**Crystals that contain magnesium: looking for a given band gap**

We are looking for a crystal among 14 crystals that contain magnesium whose band gap is 1.2 eV, give or take 0.2 eV. Each candidate is calculated separately with PBE+D3(BJ) in CP2K 2026.2. All structures used here were first relaxed with PBE. We already know the mean atomic mass of all candidates. Here it is:

| candidate | mean atomic mass (u) |
|---|---|
| MgSiO3 (R-3) | 20.08 |
| Li6MgO4 (P6_3mc) | 11.81 |
| SrMg2Bi2 (P-3m1) | 110.84 |
| MgZn3S4 (R-3m) | 43.59 |
| SrCa2MgSi2 (Pmn2_1) | 41.38 |
| BaMgC2O6 (R-3m) | 28.17 |
| MgZn2O3 (P3m1) | 33.84 |
| Mg2ZnCd4HgTe8 (Imm2) | 111.56 |
| Na6MgO4 (P6_3mc) | 20.57 |
| MgSiN2 (I-42d) | 20.10 |
| MgCd4Se5 (R3m) | 86.88 |
| MgZn4S5 (R3m) | 44.61 |
| Mg6ZnO7 (R-3m) | 23.09 |
| MgZn4O5 (R3m) | 36.58 |

Among crystals that contain magnesium, a higher mean atomic mass mostly goes with a smaller band gap, according to earlier results. That helps us decide which candidate to try.

For SrCa2MgSi2, the first crystal we try, the result is 0.0 eV.

To bring the result up, we choose MgSiO3, whose mean atomic mass of 20.08 u is lower. Its result is 5.7 eV.

A linear estimate from the last two results points to a mean atomic mass of roughly 36.90 u. The closest candidate left is MgZn4O5, at 36.58 u, which gives 0.9 eV.

From a straight line through the last two results, the target should sit at a mean atomic mass of about 35.55 u. MgZn2O3, with 33.84 u, is the nearest remaining candidate and gives 1.1 eV.

This is the crystal we were looking for, so the search stops here.